## Finding the strain along [0001] under uniaxial stress that gives GeTe (R3m) a target density

At which strain along [0001] under uniaxial stress does the density of GeTe (R3m) come to 6.34 g/cm³, within 0.01 g/cm³? This is determined here with PBEsol calculations carried out in GPAW. For this question, the available settings are -1.2, 0, +1.2 and +2.4 %. Runs at any setting in between cannot be made.

As a starting point, a run at 0 % yields 6.38 g/cm³. So far the value is too high. Since stretching a crystal usually lowers its density, the next setting should lie on the side that corrects this, and +2.4 % was chosen. It gave 6.30 g/cm³. Drawing a straight line through the last two runs places the target near +1.2 %. The closest setting that can be used is +1.2 %, and there the result is 6.34 g/cm³. With this result the target of 6.34 g/cm³ is met within the tolerance, and the search ends.